### Which of the crystals that contain aluminium has the electronic permittivity we want

Goal: find, among 11 crystals that contain aluminium, a crystal with an electronic permittivity of 4.38, within 0.20. We run PBE in VASP 6.6.1 on one candidate at a time. For each candidate, the band gap is already known from earlier calculations, as shown in the table.

```
candidate           band gap (eV)
AlGaInBN4 (Pm)               1.44
Al3AsP2 (Pmm2)               1.30
K2LiAlF6 (Fm-3m)             7.46
YAl5N6 (R32)                 2.15
AlInO3 (P6_3/mmc)            2.14
BaHfAl2O6 (R32)              3.13
Al4As3P (Pmm2)               1.34
Mg2TaAlO6 (P4/mmm)           1.70
Al6AsP5 (P31m)               1.90
GaAl3N4 (P3m1)               3.18
YScAl2O6 (R32)               4.00
```

So to pick the next candidate, we lean on what earlier results show for crystals that contain aluminium: those with a larger band gap mostly have a lower electronic permittivity. Our first calculation is for YAl5N6, and it gives 5.40. Since the result is above the target, we pick BaHfAl2O6 with its larger band gap of 3.13 eV. That gives 4.65. A linear estimate from the last two runs points to a band gap of around 3.48 eV. So next is GaAl3N4, at 3.18 eV, and the result is 4.84. So GaAl3N4 took us further from the target, even though band gap said otherwise. Band gap is only a rough guide, and the search continues. Since the result is above the target, we pick YScAl2O6 with its larger band gap of 4.00 eV. That gives 4.44. So the search stops here: this crystal is the one, found after four runs.